At what strain along [0001] under uniaxial stress does the volume per atom of PbTiO3 (R3m) reach 12.20 Å³, within 0.02 Å³? Calculations with PBEsol in Quantum ESPRESSO answer this. Runs are possible only at -2, -1, 0, +1 and +2 %.

Start at 0 %. This gives 12.31 Å³. The value so far is too high. Since stretching a crystal usually gives it more volume, the next setting is −1 %. It gives 12.23 Å³. That is closer, yet still short of the target. So we continue to −2 % and get 12.15 Å³. No setting meets the target of 12.20 Å³. The neighbouring settings −2 % and −1 % bracket it, but neither result is within the tolerance. The closer one is −1 %, with 12.23 Å³. A straight line between the two results reaches 12.20 Å³ at about −1.4 %.